Find, with PBEsol in FLEUR MaX-R8.1, the biaxial strain in the (0001) plane that gives SiGe (R-3m) a minimum direct gap of 0.674 eV within 0.020 eV. Runs are possible only at -1, -0.5, 0, +0.5 and +1 %.

A first run at 0 % yields 0.849 eV. The value exceeds the target. A second run at -1 %, to find the direction, gives 0.997 eV.

A straight line through the last two runs reaches the target near +1.18 %. The nearest available setting, +1 %, gives 0.681 eV. This matches 0.674 eV within the tolerance. The search ends after three runs.